**Screening crystals that contain hafnium for a target mean nearest-neighbour distance**

Among 10 crystals that contain hafnium, I look for one with a mean nearest-neighbour distance of 2.625 Å, within 0.030 Å, calculating one candidate at a time with SevenNet-0 in SevenNet.

Here is the known mean atomic mass of every candidate.

```
candidate    structure  mean atomic mass (u)
Hf4N3           I4/mmm                   108
Zr3Hf2VN6           C2                    64
HfSi3C4           P3m1                    39
HfTiO             P2/m                    81
Hf2TaNbB8         Pmmm                    60
ZrHf2SnO8         Amm2                    58
HfV3Si4Ge4        C222                    61
Hf3Fe3GePb2        P-6                   132
HfGe3O8           P2/m                    44
NaLaHfNbO6       F-43m                    53
```

For crystals that contain hafnium, earlier results show the mean atomic mass and the mean nearest-neighbour distance mostly rising together. I use this to pick the next candidate. The first candidate is HfTiO, with a mean nearest-neighbour distance of 2.186 Å. The value is too low. Next is Hf3Fe3GePb2, with a higher mean atomic mass of 132 u, and it gives 2.608 Å. That is within the tolerance, so this is the crystal the search was for.